Goal: find the pressure at which AlBN2 (P3m1) has an electronic permittivity of 4.774 (±0.005). All runs used PBE in VASP 6.6.1. Runs are only available at 0, 5, 10 and 20 GPa.

Starting at 0 GPa: 4.827.

The value from the first run, at the edge of the available settings, is too high. That leaves one direction only, and 5 GPa gives 4.798.

A linear estimate from the last two runs points to about 9.1 GPa, so I ran the nearest setting, 10 GPa: 4.774.

This is within the tolerance, and the search is done.

All runs, in the order they were made:

```
pressure (GPa)  electronic relative permittivity
0                                          4.827
5                                          4.798
10                                         4.774
```